At which biaxial strain in the (010) plane does Si3Ge2SnN8 (Pm) have a strain normal to the plane of 0.9 %, to within 0.1 %? Calculations with PBE in the unnamed plane-wave code are used to answer this. At present, the calculations can be carried out at -2.4, -1.2, +1.2 and +2.4 % only.

The search begins at +2.4 %, which gives -0.8 %. Our value at this stage is too low, and a crystal that is stretched in a plane usually gets thinner across it. The next setting is therefore -1.2 %, with a result of 0.4 %. Using a straight line through the two latest results gives about -2.7 %, and the run at -2.4 %, the nearest setting, gives 0.9 %. After three runs, -2.4 % gives 0.9 %, which is close enough to 0.9 %.